### Finding the thickness of a film with (100) faces at which CrP2 (C2/m) reaches a given work function

For CrP2 (C2/m), the thickness of a film with (100) faces is sought at which the work function comes to 4.698 eV within 0.006 eV. The runs use PBEsol in VASP. Calculations are available only at the following settings: 3.5, 7.1, 10.6 and 14.1 Å.

At 10.6 Å, the first run yields 4.646 eV. The result lies below the target, and one run cannot show which way to move. The run at 3.5 Å gives 4.735 eV. Since the results at 3.5 Å and 10.6 Å bracket the target, a run at 7.1 Å comes next and gives 4.695 eV. The value falls inside the tolerance around the target, 4.698 eV, and the search ends.